### The thickness of a film with (110) faces required for a chosen band gap in ZnTe (zinc blende)

We want the thickness of a film with (110) faces at which ZnTe (zinc blende) has a band gap of 2.864 eV, to within 0.020 eV. The runs use GLLB-SC in GPAW 26.7.0. Structure relaxation was done separately, with PBE. The available settings are 4.4, 6.6, 8.7 and 10.9 Å. There are no runs at any other setting.

The first calculation, at 6.6 Å, yields 2.907 eV. 10.9 Å next, since the result is too high and a single run shows no direction. It gives 2.645 eV. Between 6.6 Å and 10.9 Å the result crosses the target. So 8.7 Å next, giving 2.863 eV. That is close enough to 2.864 eV, within the tolerance, so the search ends after three runs.